We want a lattice parameter b of 4.283 Å for AlInSbP (Pmm2), within 0.002 Å. The setting to change is the pressure. All runs are AM05 calculations in SIESTA. We can only run the calculation at 0, 0.5, 1 and 2 GPa. No other settings are available.

We begin with 0 GPa and obtain 4.295 Å. With the value too high, and knowing that pressure usually shortens the lattice parameters, we choose 1 GPa. This run gives 4.272 Å.

We draw a straight line through the last two results. It meets the target near 0.52 GPa. We run at 0.5 GPa, the closest setting, and get 4.283 Å. This meets the target. The search is over after three runs.